Using MACE with MACE-MPA-0, runs at several settings were made to find the shear strain between [100] and [010] at which the mean nearest-neighbour distance of HfTiN2O (Cm) is 2.0290 Å, within 0.0006 Å. Only the settings 0, +1.12, +2.25 and +3.38 % were available for the runs.

I started with a run at 0 %, which gives 2.0411 Å. Run one used an end setting and came out too high. That leaves settings on one side only. Next is +2.25 %, which gives 2.0327 Å. A linear estimate from the last two runs puts the target near +3.2 %, so I chose the nearest available setting, +3.38 %, where the result is 2.0286 Å. This value is sufficiently close to the target, and so no further runs were needed.